## Searching crystals that contain antimony for a wanted volume per atom

Which of 11 crystals that contain antimony has a volume per atom of 26.570 Å³, within 0.700 Å³? I calculated the volume per atom for one candidate at a time, using LDA in CP2K 2026.2. The mean atomic mass of each candidate is already known and is listed below.

```
candidate,mean atomic mass (u)
Ga2B3SbAs6 (P3m1),61.93
Bi2Sb2TeSe2S3 (Cm),104.32
In2SbAs (I-42d),106.58
Mn2SbAs (P-6m2),76.64
GeBiSbS4 (I-4m2),75.94
Al3SbN2 (Imm2),38.45
Ge2Sb2Te3Se2 (Cm),103.28
Al2GaInSb2As2 (Pm),78.98
GaInSb2 (Ima2),107.02
B4SbAsP2 (Cm),37.73
Al5BiSb4 (R3m),83.09
```

Earlier results for crystals that contain antimony show that those with a higher mean atomic mass mostly have a larger volume per atom. I used this to choose the candidates.

The first candidate is In2SbAs, with a volume per atom of 30.552 Å³.

Above the target. Al5BiSb4 has a lower mean atomic mass, 83.09 u, and gives 28.836 Å³.

The result is above the target, so I took GeBiSbS4, with a lower mean atomic mass of 75.94 u. It gives 22.750 Å³.

A linear estimate through the last two results puts the mean atomic mass at about 80.43 u. The nearest remaining crystal, Al2GaInSb2As2 at 78.98 u, gives 26.400 Å³.

This is the crystal I was looking for, so the search ends here.